I look for the strain along [010] under uniaxial stress that gives CoCu3Ag (Imm2) a mean nearest-neighbour distance of 2.5475 Å, within 0.0006 Å. Method: PBE, run in VASP. My choice is limited to -1.5, -1, -0.5 and 0 %.

I start at 0 %. It gives 2.5391 Å. Since the first run sat at an extreme setting and gave too low a value, only one direction is left to search. The next run used −0.5 %. It gave 2.5432 Å. The last two points, joined by a straight line, put the target near −1.02 %. Closest available: −1 %. It gives 2.5473 Å. This result is within the tolerance, so no further runs are needed.